### Search among crystals that contain zinc for a target minimum direct gap

The aim was to find which of 12 crystals that contain zinc had a minimum direct gap of 1.7 eV, within 0.1 eV. The minimum direct gap was calculated for one candidate at a time with r2SCAN in the unnamed code.

Before the search, the formation energy of each candidate was already known from earlier calculations:

| candidate | structure | formation energy (eV/atom) |
|---|---|---|
| Zn5TeSeS3 | R3m | -0.83 |
| Ca2ZnO3 | P-3m1 | -2.61 |
| Mg4Zn3O7 | R-3m | -2.35 |
| ZnAlGaSe4 | I-4 | -0.88 |
| Zn2AlInO5 | P6_3/mmc | -2.14 |
| Zn3CdSeS3 | R3m | -0.90 |
| ZnAu2SnSe3S | Cm | -0.30 |
| MgZnCd2S4 | Pmmm | -0.92 |
| ZnSnSbAs | R3m | -0.15 |
| ZnInAsSe | R3m | -0.57 |
| ZnCd4Te4Se | I-4m2 | -0.59 |
| ZnGa2GeN4 | I-42m | -0.49 |

Earlier results for crystals that contain zinc showed that those with a higher formation energy mostly had a smaller minimum direct gap. This guided the choice of candidates. The first calculation, for Mg4Zn3O7, gave a minimum direct gap of 2.7 eV. The value exceeded the target, so the search moved to a higher formation energy, taking Zn2AlInO5 (-2.14 eV/atom). It gave 2.1 eV. To bring the value down, a higher formation energy was needed. MgZnCd2S4, with a formation energy of -0.92 eV/atom, came next and gave 0.9 eV. The search ended without a match. Based on the results obtained and the rule that guided the search, the wanted crystal was expected to have a formation energy between -2.14 eV/atom and -0.92 eV/atom, but none of the untried candidates fell in that range. The closest result was that of Zn2AlInO5, at 2.1 eV.